I ask at which share of B replaced by P the distance to the site's neighbours of Fe3CoB4 (Pm) reaches 2.0004 Å, within 0.0030 Å, and answer it with PET-OMat-S calculations in UPET. I can only run calculations at the following settings: 0, 6.25, 12.5 and 25 %.

Beginning with 12.5 %, I get 2.0082 Å.

The value is above the target. A single run does not tell me the direction, so I try 25 % next and get 2.0377 Å.

I reverse direction and try 0 %, as the last step went the wrong way. It yields 1.8071 Å.

Since 0 % and 12.5 % bracket the target, I try 6.25 %, which lies between them, and get 1.9931 Å.

Since the settings 6.25 % and 12.5 % are adjacent and bracket 2.0004 Å without either coming within the tolerance, no setting satisfies the target. I take 6.25 %, with 1.9931 Å, as the closest result. Linear interpolation between the two suggests about 9.3 %.